At which biaxial strain in the (100) plane does the density of states near the Fermi level of Pt4SiGe3 (Pm) reach 0.274 states/eV per atom, within 0.005 states/eV per atom? optB88-vdW calculations in CP2K 2026.2 are used to find out. No settings other than 0, +1, +2 and +3 % can be run.

Starting from +3 % gives 0.376 states/eV per atom.

Since the first run, at the extreme setting, came out too high, the search can only move in one direction. +1 % comes next and gives 0.297 states/eV per atom.

The last two runs, joined by a straight line, point to about +0.4 %. At 0 %, the nearest setting available, the result is 0.275 states/eV per atom.

This is within the tolerance, so the search ends after three runs.

The table gives every run in the order of execution.

```
strain (%)  DOS within 0.2 eV of the Fermi level (states/eV per atom)
3                                                               0.376
1                                                               0.297
0                                                               0.275
```